Finding the biaxial strain in the (0001) plane for a target maximum atomic spin moment in Fe4Si3Ge (R3)

The question is at which biaxial strain in the (0001) plane the maximum atomic spin moment of Fe4Si3Ge (R3) reaches 1.13 μB, within 0.01 μB. Calculations with PBE in VASP answer it. The available settings are limited to 0, +1, +2 and +3 %.

A first calculation at +1 % yields 1.07 μB. The value so far is too low. The direction of change is not yet known. A run at +2 % is made to find it. It gives 1.10 μB.

A linear estimate from the last two runs puts the target near +3.0 %. The closest setting that can be used is +3 %. The run there gives 1.13 μB. The result falls inside the tolerance. The search is complete.